A survey of crystals that contain tin for a target minimum direct gap

There are 12 crystals that contain tin to choose from, and the aim is a minimum direct gap of 3.64 eV, within 0.10 eV. Each candidate's minimum direct gap is computed separately at the r2SCAN level in VASP 6.6.1. All structures had been relaxed beforehand at the PBE level. For each candidate, the mean atomic mass is available beforehand, as shown below.

```
candidate	mean atomic mass (u)
SiGeSn2O8 (Cmmm)	38.8
Mg4SiSnO8 (F-43m)	26.6
Mg4SiSnO8 (C2/m)	26.6
SnPbTe2 (R-3m)	145.3
CsSnI2Cl (Pmmm)	108.2
Sr2TiSnO6 (Fm-3m)	43.8
PbSnS2 (R-3m)	97.5
Na2MgSn (P6_3/mmc)	47.2
BaSr2Sn3O9 (P-3m1)	54.2
K2SnI3Br3 (Fmm2)	90.8
ZnSn2PbO4 (I4mm)	71.7
HfSi2SnO8 (P3)	40.1
```

Among crystals that contain tin, a higher mean atomic mass has generally gone together with a smaller minimum direct gap in earlier results. The search makes use of this.

1. The calculation for Na2MgSn, the first candidate, yields 0.44 eV.
2. To raise the result, a candidate with a lower mean atomic mass is needed, and Mg4SiSnO8 (F-43m) (26.6 u) is calculated next, giving 3.70 eV.

As the value lies within the tolerance of the target, this crystal is the one sought, found after two runs.